To establish the biaxial strain in the (001) plane that gives TaNbP2 (Imm2) a strain normal to the plane of 1.69 %, within 0.20 %, a series of PBE calculations is run in GPAW 26.7.0. Calculations are available only at -1.6, -0.8, +0.8 and +1.6 %.

The first run, at +1.6 %, gives -1.50 %. So far the result is too low. It is known that a crystal that is stretched in a plane usually gets thinner across it. The search therefore moves to +0.8 %, and the result there is -0.69 %.

The last two results, joined by a straight line, point to about -1.55 %. The nearest available setting is used, at -1.6 %, and gives 1.64 %. This lies within the tolerance, and no further runs are required.